Goal: pick, from 12 crystals that contain arsenic, a crystal with an isotopically pure lattice thermal conductivity at 300 K of 26.4 W/(m K) within 1.0 W/(m K). The isotopically pure lattice thermal conductivity at 300 K comes from PET-OMat-S runs in UPET, one candidate at a time. We have the mean atomic mass for all candidates in advance, as listed here.

<table>
<tr><th>candidate</th><th>structure</th><th>mean atomic mass (u)</th></tr>
<tr><td>GaAl3As4</td><td>P3m1</td><td>56</td></tr>
<tr><td>AlBAs2</td><td>R3m</td><td>47</td></tr>
<tr><td>AlGa2Sb2As</td><td>Imm2</td><td>81</td></tr>
<tr><td>Al3GaAs2P2</td><td>P-4m2</td><td>45</td></tr>
<tr><td>Al2BAs3</td><td>I-4m2</td><td>48</td></tr>
<tr><td>GaB3As4</td><td>P-43m</td><td>50</td></tr>
<tr><td>AlGa2In2As5</td><td>I-4m2</td><td>77</td></tr>
<tr><td>Ga2BSbAs2</td><td>P3m1</td><td>70</td></tr>
<tr><td>In3AsP2</td><td>P-4m2</td><td>80</td></tr>
<tr><td>Al3As2P</td><td>I-4m2</td><td>44</td></tr>
<tr><td>RuAs2</td><td>Pnnm</td><td>84</td></tr>
<tr><td>Al3Ga2InAs6</td><td>P3m1</td><td>65</td></tr>
</table>

Within crystals that contain arsenic, a higher mean atomic mass mostly means a lower isotopically pure lattice thermal conductivity at 300 K, as earlier results show. This trend steers the selection. The first candidate is AlBAs2, with an isotopically pure lattice thermal conductivity at 300 K of 54.1 W/(m K). The result exceeds the target. We move to a higher mean atomic mass and take AlGa2In2As5 (77 u), which yields 15.0 W/(m K). Fitting a straight line to the last two points gives a mean atomic mass of roughly 68 u. Of the remaining crystals, Ga2BSbAs2 comes closest at 70 u. It yields 30.1 W/(m K). After three runs, the search stops with no hit. The rule that guides it points to a mean atomic mass from 70 u to 77 u, and the remaining candidates all lie outside that window. Ga2BSbAs2 comes closest, with 30.1 W/(m K).